Out of 13 crystals that contain barium, which one has a maximum zone-centre phonon frequency without LO shift of 355.2 cm⁻¹ within 30.0 cm⁻¹? Candidates are calculated one at a time with PBEsol in VASP to answer this. The candidates and their volumes per atom, as obtained in earlier calculations, are as follows:

| candidate | volume per atom (Å³) |
|---|---|
| BaHf2PbO6 (Pmm2) | 14.20 |
| Ba2MgS3 (P-3m1) | 26.39 |
| BaSnS2 (R-3m) | 28.14 |
| Ba2AuAs (Heusler) | 30.08 |
| BaBi3 (Cu3Au type) | 32.35 |
| BaS3 (P-42_1m) | 24.01 |
| BaMg2P2 (P-3m1) | 24.49 |
| BaPd2SbP (P4mm) | 22.57 |
| Ba2HgTeO6 (Fm-3m) | 15.14 |
| KBa2BrO6 (Fm-3m) | 14.80 |
| BaSrSn2Se6 (Imm2) | 28.47 |
| BaHf2SnO6 (P4/mmm) | 14.04 |
| BaPb2As2 (P-3m1) | 31.64 |

The choice of candidates is guided by earlier results for crystals that contain barium, in which a larger volume per atom has mostly gone together with a lower maximum zone-centre phonon frequency without LO shift.

1. For the first candidate, Ba2MgS3, the calculated maximum zone-centre phonon frequency without LO shift is 290.5 cm⁻¹.
2. As the result lies below the target, the search continues with BaS3, where the volume per atom is smaller at 24.01 Å³, and obtains 456.3 cm⁻¹.
3. The last two results, joined by a straight line, suggest a volume per atom of about 25.46 Å³. That makes BaMg2P2 the next choice, with 24.49 Å³, and it returns 301.9 cm⁻¹.

Unfortunately this one ends without a hit. Every result so far, read together with the rule that steered the search, points to a volume per atom between 24.01 Å³ and 24.49 Å³, and none of the candidates we haven't tried yet lies in that range. For the record, BaMg2P2 came closest to 355.2 cm⁻¹ with 301.9 cm⁻¹.